Calculations with r2SCAN in GPAW were used to find at which pressure the volume per atom of Ga5InAs3P3 (P3m1) came to 22.1 Å³, within 0.1 Å³. Only 0, 1.5, 3 and 4.5 GPa were available as settings for the runs.

The search began at 4.5 GPa, which gave 21.4 Å³. The value so far was too low. Since pressure lowers the volume per atom, the next run used 3 GPa, which gave 21.8 Å³. A straight line through the last two runs reached the target at about 1.9 GPa. The nearest available setting was 1.5 GPa, which gave 22.1 Å³. This met the target within the tolerance. In all, three runs were made.